Density of CdO (rock salt) as a function of share of Cd replaced by Hg

For CdO (rock salt), the share of Cd replaced by Hg is varied until the density lies within 0.200 g/cm³ of 8.647 g/cm³. The density at each setting is calculated with r2SCAN in the unnamed plane-wave code. Runs are available only at 0, 25, 50, 75 and 100 %.

We begin at 100 % and obtain 12.557 g/cm³. The starting run, at the edge of the range, returned a value above the target. This leaves settings on a single side. The run with 50 % follows and yields 10.450 g/cm³. A straight line through the last two runs reaches the target at about 7 %. The nearest available setting, 0 %, gives 8.184 g/cm³. The results at 0 % and 50 % lie on either side of the target. The run at 25 % in between gives 9.340 g/cm³. The target of 8.647 g/cm³ lies between the results for the neighbouring settings 0 % and 25 %, but neither is within the tolerance. The closest is 0 %, with 8.184 g/cm³. A straight line between the two results reaches the target at about 10 %.